**Strain along [001] under uniaxial stress as a control on the minimum direct gap of PbS (rock salt)**

Calculations with GLLB-SC in GPAW serve to locate the strain along [001] under uniaxial stress at which PbS (rock salt) reaches a minimum direct gap of 1.19 eV, within 0.01 eV. Relaxation of the crystal structures had been done beforehand with r2SCAN. Only the settings 0, +0.8, +1.6 and +2.4 % were available for the runs.

With the setting at +0.8 %, the first result is 1.17 eV. Since the value is below the target and a single run gives no direction, a second run follows at 0 %, giving 1.13 eV. That step was in the wrong direction. On the other side, at +1.6 %, the result is 1.19 eV. With this value inside the tolerance, the search stops after three runs.